Finding the pressure that gives YTiO3 (P3m1) a wanted density

The aim is to find the pressure at which YTiO3 (P3m1) has a density of 5.17 g/cm³, to within 0.04 g/cm³. Runs are made with PBE in VASP 6.6.1. Only the following settings can be run: 0, 5, 10 and 20 GPa.

At 0 GPa the result is 5.06 g/cm³. Current value: too low. Because pressure raises the density, the search moves toward 10 GPa. Result: 5.42 g/cm³. The linear estimate from the last two runs is about 3.1 GPa. The nearest setting that can be used is 5 GPa. It gives 5.26 g/cm³. The best that the available settings offer is 5 GPa, with 5.26 g/cm³, and that is still outside the tolerance. The target 5.17 g/cm³ lies between the results for the neighbouring settings 0 GPa and 5 GPa. A straight line through those two results crosses the target at about 2.8 GPa.